Using UPET and PET-OMAD-S, we look for the biaxial strain in the (001) plane at which the calculated mean nearest-neighbour distance of SrLaCuO4 (Cmmm) equals 2.0603 Å, allowing a deviation of 0.0010 Å. For this task, the runs have been set up at -2.4, -1.6, -0.8 and 0 % and at no other settings.

At 0 %, where we start, the calculation gives 2.0810 Å. Since the value is too high and stretching a crystal usually moves its atoms apart, there is no need to test settings on the other side. The next run, at −0.8 %, produces 2.0705 Å. A straight line through the last two runs reaches the target at about −1.58 %. The nearest available setting is −1.6 %, and it gives 2.0608 Å. This lies within the tolerance of the target, so the search ends here.